**Finding the biaxial strain in the (10-10) plane that gives AlSb (wurtzite) a chosen in-plane stress**

For AlSb (wurtzite), we search for the biaxial strain in the (10-10) plane that gives an in-plane stress of 1.051 GPa within 0.200 GPa. The calculations use PBE in VASP. The available settings are -2, -1, +1 and +2 %, and no others.

The first run, at +2 %, gives 1.962 GPa. The value so far is too high. Since more stretching needs more tensile stress, the next run moves to +1 %, which gives 1.010 GPa. The value falls within the tolerance, and the search concludes here. For exactly 1.051 GPa, interpolation between the runs suggests about +1.04 %.